Screening crystals that contain indium for a target band gap

Sought among 15 crystals that contain indium: a band gap of 2.66 eV, within 0.10 eV. Candidates are calculated one at a time with HSE03 in VASP 6.6.1. Crystal structures relaxed with PBEsol before these calculations.

Mean atomic mass, already known, for each candidate:

| candidate | structure | mean atomic mass (u) |
|---|---|---|
| Al3InO6 | R-3 | 29 |
| AlInP2 | R3m | 51 |
| GaIn2P3 | P3m1 | 65 |
| GaInAs2 | R3m | 84 |
| AlInSbP | Pmm2 | 74 |
| InBSb2 | P-4m2 | 92 |
| ScAlGaIn3N6 | Cm | 48 |
| AlInSbN | P3m1 | 69 |
| AlGa6InAs4P4 | P1 | 61 |
| InGaZnO4 | R3m | 45 |
| In5BiSb4 | R3m | 127 |
| InAuSb2 | P-4m2 | 139 |
| GaInSbP | Pmm2 | 84 |
| In4Sb3P | P-4m2 | 107 |
| AlInSe2 | Pmn2_1 | 75 |

For crystals that contain indium, earlier results link a higher mean atomic mass mostly to a smaller band gap. The choice of candidates follows this.

The first candidate, GaIn2P3, gives 1.26 eV. Since the target is undershot, the next candidate is Al3InO6, whose mean atomic mass is lower at 29 u, and it returns 5.32 eV. Linear estimate: mean atomic mass of about 53 u. Closest remaining candidate AlInP2 (51 u) gives 1.88 eV. The last two results, joined linearly, point to a mean atomic mass of about 46 u. Of those left, InGaZnO4 is closest (45 u). Result 2.70 eV. Match found after four runs: this crystal meets 2.66 eV within tolerance.